The question for NbWSe4 (P-6m2) is at which biaxial strain in the (0001) plane its mean nearest-neighbour distance reaches 2.5429 Å, within 0.0010 Å. We are answering it with PBE+D3(BJ) calculations in the unnamed plane-wave code. We can carry out the calculations at -3.6, -2.4, -1.2 and 0 %, and at no other settings.

At -1.2 %, the starting point, the result is 2.5557 Å.
So far the result is too high. Since stretching a crystal usually moves its atoms apart, we moved to -2.4 % next, and that gave 2.5488 Å.
Drawing a straight line through the last two results puts the target near -3.4 %. We ran the closest available setting, -3.6 %, and got 2.5427 Å.
We are now within the tolerance of the target, so no further runs are needed. In total the search took three runs.